# Finding the biaxial strain in the (0001) plane that gives HgSe (P3_221) the wanted volume per atom

At which biaxial strain in the (0001) plane does the volume per atom of HgSe (P3_221) reach 26.089 Å³, within 0.030 Å³? We answer this with PBE+D3(BJ) calculations in VASP. We can run the calculations only at -1, -0.5, 0, +0.5 and +1 %.

We begin with +1 %, which gives 26.219 Å³. So far the result is too high. We know that stretching a crystal usually gives it more volume, so the next run uses +0.5 % and gives 26.069 Å³. With this result inside the tolerance, the search is complete.